The question was at which biaxial strain in the (0001) plane the in-plane stress of MoTe2 (P6_3/mmc) reached 1.624 GPa, within 0.300 GPa. It was answered with rev-vdW-DF2 calculations in VASP 6.6.1. Runs were available for -2, -1, +1 and +2 %, and only for these.

The search began at +2 %, which gave 2.798 GPa. It is known that more stretching needs more tensile stress. With the value too high, +1 % was chosen next and gave 1.438 GPa. With this the target of 1.624 GPa was met within the tolerance, and the search stopped.